Finding the pressure at which GaInSbAs (Pmm2) reaches a wanted lattice parameter a

Using VASP 6.6.1 with PBE, we search for the pressure at which the lattice parameter a of GaInSbAs (Pmm2) equals 4.232 Å, allowing 0.008 Å. Runs can be performed at 0, 1.5, 3, 4.5 and 6 GPa, but not at any intermediate setting.

Starting at 0 GPa, we obtain 4.360 Å. The value we have is too high, and pressure usually shortens the lattice parameters. This places the next run at 3 GPa, which returns 4.272 Å. By a linear estimate the target lies near 4.4 GPa. The nearest setting we can use is 4.5 GPa, which gives 4.236 Å. This lies within the tolerance, which completes the search.